Which biaxial strain in the (001) plane brings the band gap of Ge2SiN4 (I-42d) to a set value

The task is to find the biaxial strain in the (001) plane at which the band gap of Ge2SiN4 (I-42d) reaches 3.765 eV, within 0.030 eV. We answer it with HSE06@PBE calculations in GPAW. All structures had been relaxed with PBEsol before the properties were calculated with a different method. Here the available settings are -2, -1, 0, +1 and +2 %, and results exist for no others.

At 0 %, the first run gives a value of 4.087 eV.
That lies above the target. To learn which way to move, we add a run at -2 %, which gives 4.372 eV.
Taking the last two runs as points on a straight line puts the target at roughly +2.3 %. Running at +2 %, as near to that as the settings allow, gives 3.749 eV.
The result agrees with 3.765 eV to within the tolerance, and no further runs are needed.